**The pressure that gives ZrTi (CsCl type) a chosen mean nearest-neighbour distance**

Calculations with PBE, run in VASP 6.6.1, were used to find the pressure that brings the mean nearest-neighbour distance of ZrTi (CsCl type) to 2.9105 Å, allowing a deviation of 0.0060 Å. Calculations for this entry are available only at 0, 5, 10 and 15 GPa.

Starting at 0 GPa, the calculation gives 2.9594 Å. Given that pressure usually brings the atoms closer together, a result that is too high calls for a move toward 10 GPa. The run there gives 2.8716 Å. A linear estimate from the last two results puts the target near 5.6 GPa, so the next run is at 5 GPa, the closest setting available, and gives 2.9120 Å. The result lies within the allowed deviation from the target, so the search ends after three runs.

Below, the same runs are set out one per row, following the order in which they were made.

| pressure (GPa) | mean nearest-neighbour distance (Å) |
|---|---|
| 0 | 2.9594 |
| 10 | 2.8716 |
| 5 | 2.9120 |